Uniaxial stress of ThBi (R-3m) as a function of strain along [0001] under uniaxial stress

For ThBi (R-3m), the uniaxial stress is to be brought to −0.66 GPa within 0.10 GPa by choosing the strain along [0001] under uniaxial stress. Runs use PBEsol in the unnamed code. The choice is restricted to -2, -1, +1 and +2 %.

Starting at +2 %, the value comes out at 1.44 GPa. −1 % is tried next because the value so far is too high and more stretching needs more tensile stress. The result is −0.71 GPa.

The result is within the tolerance. The search is complete after two runs. By interpolation, the setting for exactly −0.66 GPa is about −0.93 %.